I want to know at what thickness of a film with (010) faces the electron affinity of NaHO (P2_1/m) comes to 1.02 eV, within 0.02 eV, and I determine this from PBE+D3 calculations run in SIESTA 5.4.2. Before these calculations, all structures had been relaxed with r2SCAN. I can run the calculation at 5.1, 8.4, 11.8 and 15.2 Å and at no other setting.

The first run, at 8.4 Å, gives 1.11 eV. The value is above the target. With only one point I cannot tell which way to move, so I ran a second calculation at 5.1 Å, which gives 1.32 eV. Moving that way took the result further from the target. At 11.8 Å, on the other side, I get 1.02 eV. That meets the target within tolerance. I ended the search after three runs.